The question was which of 12 crystals that contain phosphorus has an estimated Vickers hardness of 17.11 GPa, within 0.50 GPa. I calculated the estimated Vickers hardness one candidate at a time with GFN1-xTB in tblite 0.8.0. The table below collects the volume per atom of the candidates from earlier calculations.

```
candidate          volume per atom (Å³)
B5P4N (Cm)                       10.619
Al2AsP (Pmn2_1)                  21.455
AlGa2As2P (I-4m2)                22.674
AlP (R-3m)                       22.786
Al3BAs2P2 (P3m1)                 19.240
B4SbP3 (P-43m)                   13.063
Al2GaIn2P5 (Cm)                  23.300
Al3Ga3As5P (Cm)                  22.574
Al3In2P5 (R3m)                   23.375
Ga5InAs3P3 (Cm)                  23.416
In4AsP2N (P-42m)                 24.279
Al2AsP (P3m1)                    21.448
```

Among crystals that contain phosphorus, a larger volume per atom has mostly gone with a lower estimated Vickers hardness in earlier results. That steered which candidate I picked next.

The first candidate was Al2AsP (P3m1), and its estimated Vickers hardness came out as 4.98 GPa. That is too low, so the next candidate needed a smaller volume per atom: B4SbP3, with 13.063 Å³. It gave 17.31 GPa. That puts it within the tolerance, so I stopped the search with this crystal.